Selection of a crystal with a prescribed formation energy from crystals of three elements

The aim is to identify, among 9 crystals of three elements, a crystal whose formation energy is −1.32 eV/atom to within 0.09 eV/atom. Candidates are calculated one after another with r2SCAN using the unnamed plane-wave code.

The mean atomic mass, known for all candidates, is given in the table below.

```json
[
  {"candidate": "Mg6TeSe5", "structure": "C2/m", "mean atomic mass (u)": 56},
  {"candidate": "NbMo3O8", "structure": "P2/m", "mean atomic mass (u)": 42},
  {"candidate": "Mg4Cd3O7", "structure": "R-3m", "mean atomic mass (u)": 39},
  {"candidate": "NiAgRu2", "structure": "P4/mmm", "mean atomic mass (u)": 92},
  {"candidate": "InCu2Sb", "structure": "P-6m2", "mean atomic mass (u)": 91},
  {"candidate": "Mg2InTl", "structure": "F-43m", "mean atomic mass (u)": 92},
  {"candidate": "Ta3Mo2C5", "structure": "Immm", "mean atomic mass (u)": 79},
  {"candidate": "Sc2PSe", "structure": "R-3m", "mean atomic mass (u)": 50},
  {"candidate": "Sr2HgPt", "structure": "R3m", "mean atomic mass (u)": 143}
]
```

The choice of candidate is guided by earlier results for crystals of three elements: where the mean atomic mass is higher, the formation energy is mostly higher as well.

The search starts with InCu2Sb, which gives −0.04 eV/atom.

As the result exceeds the target, the next candidate should have a lower mean atomic mass. Sc2PSe, with 50 u, yields −1.87 eV/atom.

The straight line through the two most recent results reaches the target at a mean atomic mass of about 62 u. Mg6TeSe5, whose mean atomic mass of 56 u is nearest, yields −1.36 eV/atom.

This crystal is the one that was sought, and the search ends here.